### Volume per atom among crystals that contain chromium

The question addressed here is which of 11 crystals that contain chromium has a volume per atom of 16.46 Å³, within 0.30 Å³. The volume per atom is calculated for one candidate at a time with MACE-MPA-0 in MACE.

The mean atomic mass of each candidate is already known and is listed in the following table.

```
candidate            mean atomic mass (u)
CrFeO3 (R3c)                         31.2
CrFe2Co2Ni7 (P-4m2)                  57.7
Mg2CrMoO8 (I-4m2)                    27.0
CrFeNiCu (P4mm)                      57.5
CrInO3 (R3c)                         43.0
Cr3Fe3Bi2 (P-6m2)                    92.7
Cr4CN3 (Cmmm)                        32.8
TiVCrN3 (P3m1)                       32.1
Ti3CrW2N6 (P-6)                      53.9
Cr4MoN5 (R-3m)                       37.4
Cr3Te4 (C2/m)                        95.2
```

Among crystals that contain chromium, previous calculations indicate that a higher mean atomic mass generally accompanies a larger volume per atom. The search is directed accordingly.

The first calculation concerns TiVCrN3 and yields a volume per atom of 8.83 Å³. This result is too low, so a crystal with a higher mean atomic mass is taken next: CrFe2Co2Ni7, whose mean atomic mass is 57.7 u. It gives 11.18 Å³. The value lies below the target. The next candidate is therefore Cr3Fe3Bi2, with a higher mean atomic mass of 92.7 u, and its calculation yields 16.39 Å³. This crystal thus satisfies the condition of the search, which ends here.